# Finding the pressure at which LaYIn2O6 (P3m1) reaches a set band gap

The band gap of LaYIn2O6 (P3m1) should reach 2.01 eV within 0.02 eV. The pressure is varied to find the point. Method: r2SCAN, program: VASP. The available settings are 0, 3, 6 and 9 GPa. No others can be run.

First setting 0 GPa. The value comes out as 1.98 eV. An extreme setting was used for the first run. The value it gave was too low. The search can only move one way from there. 3 GPa came next. It gave 2.06 eV. No setting reaches the target of 2.01 eV. The neighbouring settings 0 GPa and 3 GPa give results on either side of it. Neither result is within the tolerance. The closer one is 0 GPa, with 1.98 eV. A straight line between the two results reaches the target at about 1.1 GPa.